The question was at which biaxial strain in the (0001) plane the mean nearest-neighbour distance of ZnCr4SiC2 (P-6m2) would reach 2.1030 Å, within 0.0008 Å, and we answered it with PET-OMAD-S calculations in UPET 0.3.1. Only the settings -1.6, -0.8, 0, +0.8 and +1.6 % are admissible for the calculations.

We started at 0 % and got 2.0937 Å.
At this point the value was too low. We knew that stretching a crystal usually moves its atoms apart, so we moved to +1.6 %, which gave 2.1025 Å.
So we had hit the target within the tolerance and stopped.